We searched for the thickness of a film with (110) faces that gave Ta (bcc) a mean nearest-neighbour distance of 2.7984 Å, within 0.0020 Å. The calculations used EAM in LAMMPS. We could run the calculations at 7, 9.3, 11.6 and 13.9 Å and at no other settings.

At 7 Å, the first run gave 2.7782 Å. The first run sat at the edge of the available settings, and its value came out too low. That left one side to search. 11.6 Å came next and gave 2.7994 Å. That met the tolerance. The search was over after two runs.